In this example we search for a value of the biaxial strain in the (0001) plane. At that value, the density of In3Ag7 (P3m1) should be 9.727 g/cm³, give or take 0.010 g/cm³. We use PBE+D3(BJ) in GPAW 26.7.0 for every run. Only the following settings can be chosen for a run: -2.25, -1.5, -0.75 and 0 %.

Let us start with -0.75 %. The result is 9.655 g/cm³. The current value is too low. Here the physics helps, since stretching a crystal usually lowers its density. The next setting is therefore -2.25 %. It gives 9.816 g/cm³.

The last two runs define a straight line. That line hits the target near -1.42 %. We run at -1.5 %, the nearest setting, and obtain 9.733 g/cm³. This result is within the tolerance. No more runs are needed.